For 10 ruthenium-doped crystals, the question is which one reaches a substitution energy of 6.72 eV within 0.20 eV. One candidate after another is calculated with PBEsol, using the unnamed plane-wave code.

Known from earlier calculations, the distance to the site's neighbours of the candidates is as follows.

```json
[
  {"candidate": "Mn2CoIrGe2", "crystal structure": "P-6m2", "defect": "Ru-doped, cell of 36 atoms", "mean distance to neighbours (Å)": 2.6045},
  {"candidate": "ZnS", "crystal structure": "P6_3mc", "defect": "Ru-doped, cell of 32 atoms", "mean distance to neighbours (Å)": 2.3013},
  {"candidate": "ThIr3B2", "crystal structure": "P6/mmm", "defect": "Ru-doped, cell of 36 atoms", "mean distance to neighbours (Å)": 2.2407},
  {"candidate": "ZrTi2CrN4", "crystal structure": "Cm", "defect": "Ru-doped, cell of 32 atoms", "mean distance to neighbours (Å)": 2.1405},
  {"candidate": "Co3PdSi4", "crystal structure": "R3", "defect": "Ru-doped, cell of 32 atoms", "mean distance to neighbours (Å)": 2.6188},
  {"candidate": "MoP2", "crystal structure": "Cmc2_1", "defect": "Ru-doped, cell of 36 atoms", "mean distance to neighbours (Å)": 2.4709},
  {"candidate": "LaAlO3", "crystal structure": "R-3c", "defect": "Ru-doped, cell of 40 atoms", "mean distance to neighbours (Å)": 2.0069},
  {"candidate": "InP", "crystal structure": "zinc blende", "defect": "Ru-doped, cell of 32 atoms", "mean distance to neighbours (Å)": 2.2584},
  {"candidate": "IrGe4", "crystal structure": "P3_121", "defect": "Ru-doped, cell of 30 atoms", "mean distance to neighbours (Å)": 2.5175},
  {"candidate": "Rh", "crystal structure": "fcc", "defect": "Ru-doped, cell of 27 atoms", "mean distance to neighbours (Å)": 2.6544}
]
```

Earlier results for ruthenium-doped crystals show that those with a larger distance to the site's neighbours mostly have a lower substitution energy, and this guides the choice.

As a starting point, Ru-doped Rh is calculated, giving a substitution energy of -0.06 eV.

This is too low, so a crystal with a smaller distance to the site's neighbours comes next: Ru-doped LaAlO3, whose distance to the site's neighbours is 2.0069 Å. It gives 6.73 eV.

Since its value falls within the tolerance, this crystal is the one sought.